## Searching crystals of two elements for a target c-axis phonon-limited resistivity at 300 K

This search looks for a c-axis phonon-limited resistivity at 300 K of 6.9 μΩ cm, within 0.8 μΩ cm, among 13 crystals of two elements, calculating one candidate at a time with PBEsol in the unnamed code. Earlier calculations give the Drude plasma energy of each candidate:

```
candidate	structure	Drude plasma energy (eV)
Ta2Nb3	R-3m	7.35
WMo2	P4/mmm	7.95
Cu2W	P6/mmm	4.63
CaPt5	P6/mmm	5.04
SrGa2	P6/mmm	3.89
CaSi2	R-3m	2.45
NiS	NiAs type	4.68
HfN	NiAs type	5.44
MgPd3	I4/mmm	3.66
ScB2	P6/mmm	5.68
HfAl2	I4/mmm	5.26
IrW	P4/mmm	7.38
PdRu	P4/nmm	7.20
```

Among crystals of two elements, earlier results link a higher Drude plasma energy to a lower c-axis phonon-limited resistivity at 300 K in most cases. The search uses this.

The first run, on MgPd3, yields 14.3 μΩ cm.

The value exceeds the target, which points to a higher Drude plasma energy. Cu2W, with 4.63 eV, gives 17.3 μΩ cm.

Against the rule of thumb, Cu2W lands further from the target. The Drude plasma energy alone does not decide the outcome, and the search continues. A higher Drude plasma energy should lower the result, so ScB2 (5.68 eV) follows and gives 8.7 μΩ cm.

Above the target. Next is PdRu, whose Drude plasma energy is higher at 7.20 eV, giving 16.4 μΩ cm.

The value of PdRu went the wrong way, so the Drude plasma energy does not settle the result on its own. The search continues. Since the result lies above the target, WMo2 comes next, with a higher Drude plasma energy of 7.95 eV. Its value is 6.3 μΩ cm.

That matches the target of 6.9 μΩ cm, so this is the crystal sought. The search ends after five runs.